Tuning the Fermi velocity of AlGaAu (half-Heusler) by biaxial strain in the (001) plane

For AlGaAu (half-Heusler), the biaxial strain in the (001) plane is sought at which the Fermi velocity equals 10.22 ×10⁵ m/s to within 0.06 ×10⁵ m/s. The runs are done with PBEsol in VASP 6.6.1. The available settings are limited to 0, +1.5, +3 and +4.5 %.

The run at +1.5 % comes first and gives 11.14 ×10⁵ m/s. Since the value is too high and its trend unknown, the next run goes to 0 % and gives 11.43 ×10⁵ m/s. The value moved away from the target. A run at +3 %, in the opposite direction, gives 10.66 ×10⁵ m/s. A linear estimate points to roughly +4.7 %, so the next run is at the nearest setting, +4.5 %. It gives 10.19 ×10⁵ m/s. The value is close enough to the target, so no further run is needed. The search took four runs.